Among 11 crystals that contain carbon, we look for one with an estimated Vickers hardness of 4 GPa, within 1 GPa. Each candidate is calculated in turn, using GFN1-xTB in tblite 0.8.0.

From earlier calculations, the candidates have these values of bulk modulus:

| candidate | structure | bulk modulus (GPa) |
|---|---|---|
| Ge7C | P-43m | 84 |
| Si2CN4 | P2_1/m | 249 |
| Si4SnC5 | Imm2 | 195 |
| Si5CN8 | I-4 | 241 |
| Si4SnC5 | I-4 | 193 |
| Si3Ge2SnC2 | P3m1 | 99 |
| Si4SnC5 | Cm | 195 |
| Si5SnC6 | C2 | 195 |
| Ge3C | R3m | 93 |
| Ge5Sn2C | P3m1 | 74 |
| Ge3C | P3m1 | 95 |

The choice is guided by what earlier results show for crystals that contain carbon, namely that a higher bulk modulus mostly comes with a higher estimated Vickers hardness. The search begins with Si4SnC5 (Cm), which gives 18 GPa. The value exceeds the target, so we turn to a crystal with a lower bulk modulus. For Ge5Sn2C, at 74 GPa, the result is 2 GPa. A linear estimate based on the last two results suggests a bulk modulus of about 89 GPa. We therefore calculate Ge3C (R3m), whose bulk modulus of 93 GPa is the nearest remaining, and find 4 GPa. Since the result lies within the tolerance, this is the crystal sought and no further candidates need checking.